### Finding the biaxial strain in the (001) plane that gives Pb2TeSe (P4/mmm) its target volume per atom

The question for Pb2TeSe (P4/mmm) is at which biaxial strain in the (001) plane its volume per atom reaches 30.3 Å³, within 0.1 Å³. We answer it with LDA calculations in GPAW 26.7.0. The settings available for runs are 0, +1, +2 and +3 %, and only those.

We start at 0 % and get 30.0 Å³.

So far the result is too low. We know that stretching a crystal usually gives it more volume, so that points to +1 % as the next setting. It gives 30.5 Å³.

Neither 0 % nor +1 % gets within the tolerance, although the target of 30.3 Å³ lies between their results. The closer of the two is +1 % (30.5 Å³). Drawing a straight line between them, the target would be reached at roughly +0.6 %.